### A crystal with a chosen shear modulus among crystals of space group Pm

The question is which of 9 crystals of space group Pm has a shear modulus of 239 GPa, to within 3 GPa. We answer it with PET-OMat-S calculations in UPET 0.3.1, one candidate at a time.

Earlier calculations provide the mean nearest-neighbour distance for every candidate, as the following table shows.

| candidate | mean nearest-neighbour distance (Å) |
|---|---|
| Al8FeRuOs2 | 2.5668 |
| Zn6Cd2TeSeS6 | 2.4146 |
| Y3Sc3FeSbP | 2.8098 |
| Pt3RuSiGe3 | 2.4754 |
| B4PN3 | 1.6242 |
| Mg4Cd4Te5Se3 | 2.7130 |
| PdPtSi | 2.4516 |
| Nb2AlCoS2 | 2.3524 |
| ZnHg5Se5S | 2.6136 |

In earlier results for crystals of space group Pm, the shear modulus is mostly lower where the mean nearest-neighbour distance is larger. This guides which candidate we examine next.

A first calculation for Zn6Cd2TeSeS6 gives 25 GPa.

To bring the value up, we select B4PN3, whose mean nearest-neighbour distance of 1.6242 Å is smaller, and obtain 240 GPa.

This crystal meets the requirement, and no further candidates need checking.